**Crystals of four elements: screening by band gap**

The aim is to identify, among 10 crystals of four elements, a crystal with a band gap within 0.1 eV of 1.6 eV. The band gap is obtained with PBE in CP2K 2026.2 for a single candidate at a time.

Earlier calculations provide the formation energy for every candidate. These values are given in the following table.

```
candidate	structure	formation energy (eV/atom)
Sr2TaInO6	C2/m	-2.72
ScCrAu2O4	P-3m1	-1.76
ZrHfTi2S8	Pm	-1.38
MgMoPb2O6	Fm-3m	-1.79
Ca2HfGeO6	P4/mmm	-2.70
ZrHf3Nb2N6	P3m1	-1.56
ScGa2InO6	P-3m1	-2.16
LuScBiP	P2/m	-1.11
YGa3InN5	Imm2	-0.22
AlGa5Sb2As4	P1	-0.30
```

The choice follows a trend seen in earlier results for crystals of four elements, in which a higher formation energy mostly goes with a smaller band gap. For ZrHf3Nb2N6, the first candidate, the calculation yields 0.0 eV. Being too low, this result points to a crystal with a lower formation energy. The choice falls on Sr2TaInO6 (−2.72 eV/atom), which yields 3.7 eV. Drawing a straight line through the last two points, one expects the target at a formation energy of roughly −2.06 eV/atom. ScGa2InO6, with −2.16 eV/atom, lies nearest to this and yields 1.8 eV. As the result exceeds the target, the next candidate should have a higher formation energy. MgMoPb2O6, with −1.79 eV/atom, gives 1.6 eV. With 1.6 eV, MgMoPb2O6 reaches the target after four runs.